**Setting strain along the line at right angles to a shortest lattice vector under uniaxial stress to reach a chosen ionisation energy in InS (single layer)**

The aim is to find the strain along the line at right angles to a shortest lattice vector under uniaxial stress at which InS (single layer) attains an ionisation energy of 6.537 eV (tolerance 0.005 eV). Calculations with LDA in the unnamed code are used to answer this. Only the settings 0, +0.8, +1.6 and +3.2 % are accessible to the calculations.

Starting at 0 %, the value obtained is 6.588 eV.

An extreme setting was used for the first run, and the resulting value exceeded the target. The remaining settings all lie on one side of it. Of these, +1.6 % came next and gave 6.536 eV. The target is thereby reached within the tolerance, which ends the search after a total of two runs.